The question was at which biaxial strain in the (0001) plane WSe2 (P6_3/mmc) would have a minimum direct gap of 1.63 eV, to within 0.02 eV. Calculations with GFN1-xTB in tblite 0.8.0 were used to answer it. Because runs were possible at 0, +1.2, +2.4 and +3.6 % only, the search was restricted to this set of settings.

I started at 0 %, which gave 1.97 eV. The value from the first run was too high, and that run had been made at one end of the range of settings. This left only settings on one side, and of these +2.4 % was run next, giving 1.64 eV. Since this lay within the tolerance, no further runs were needed, and two runs had been made in total.